We screened 13 crystals that contain lead for a minimum direct gap of 1.437 eV, within 0.090 eV, by calculating one candidate at a time with r2SCAN+rVV10 in the unnamed code.

The formation energy of each candidate, known from earlier calculations, is listed below.

```
candidate   structure  formation energy (eV/atom)
La2TiPbO6         R-3                     -3.0934
Cs2MgPbBr6       Pmm2                     -1.8355
CaZr2PbO6        Cmmm                     -3.1494
Hg2Pb2SeS3        R3m                     -0.3129
NbPb2BiO6        Amm2                     -1.8198
ScPbAsI2        P-6m2                     -0.7064
PbS         rock salt                     -0.7363
HfAl2PbO6         R32                     -2.8460
Hf3SnPb2O9      P-3m1                     -2.7167
Nb6PbO16         Amm2                     -2.7994
ZnPb2H6        P2_1/c                      0.3288
K2SnPbCl6      P4/mmm                     -1.6100
Cs2Pb2O3         R-3m                     -1.4211
```

Among crystals that contain lead, a higher formation energy had mostly gone with a smaller minimum direct gap in earlier results, and this was used to select the next candidate. The calculation for HfAl2PbO6, the first candidate, yielded 3.606 eV. This result was too high, so a crystal with a higher formation energy was taken next: Hg2Pb2SeS3, with -0.3129 eV/atom, gave 1.036 eV. A straight line through the last two results placed the target at a formation energy of about -0.7081 eV/atom. Of the remaining candidates, ScPbAsI2 came closest, with -0.7064 eV/atom, and gave 1.211 eV. From a straight line through the two latest results, the target was expected near a formation energy of -1.2146 eV/atom. We therefore calculated Cs2Pb2O3, with -1.4211 eV/atom, and obtained 1.483 eV. This value fell within the tolerance, so the crystal was accepted and the search was concluded.